Which of these 15 crystals of space group C2/m that contain aluminium reaches a transverse speed of sound of 4.8 km/s, to within 0.1 km/s? Candidates were calculated one by one, PET-MAD-S 1.6 in UPET 0.3.1.

The mean atomic mass of each candidate is already known:

| candidate | mean atomic mass (u) |
|---|---|
| AlWS4 | 56.5 |
| AlGaTe3 | 95.9 |
| Sc5AlN6 | 28.0 |
| YSc4AlIn2N8 | 39.8 |
| AlWSe4 | 87.8 |
| ScAl4InN6 | 29.3 |
| Sc2AlGa3In2N8 | 41.7 |
| Mg5Al2 | 25.1 |
| Ti2NbAl9 | 36.0 |
| YScAlN3 | 33.8 |
| Y6AlInN8 | 49.2 |
| Al6CuRu2 | 47.5 |
| Na2AlCoO4 | 24.5 |
| AlGaS3 | 38.6 |
| Y2AlGe2Sn | 78.1 |

Earlier results for crystals of space group C2/m that contain aluminium show that those with a higher mean atomic mass mostly have a lower transverse speed of sound. That guides the choice here.

AlWS4 first: 3.0 km/s. The result is too low. Na2AlCoO4, whose mean atomic mass is 24.5 u and so lower, gives 4.8 km/s. That is close enough to 4.8 km/s to be within the tolerance, so this crystal is the one sought.